Calculations with r2SCAN, run in VASP 6.6.1, were set up to find the share of Mo replaced by Nb at which the density of states near the Fermi level of MoN (NiAs type) reached 0.438 states/eV per atom, give or take 0.008 states/eV per atom. Only a fixed set of settings was available for the simulations: 0, 33.3, 50, 83.3 and 100 %.

Starting at 100 %, the calculation returned 0.305 states/eV per atom. Since the first run, at one end of the settings, had landed too low, the remaining candidates all lay on one side of it. The calculation at 50 % followed and returned 0.420 states/eV per atom.

Since the last step had not gone far enough, a run at 0 % followed. It gave 0.466 states/eV per atom. A linear estimate from the last two runs put the target near 30 %, so the run was made at 33.3 %, the closest setting available. It gave 0.439 states/eV per atom. The value was within the tolerance of the target, which ended the search after four runs.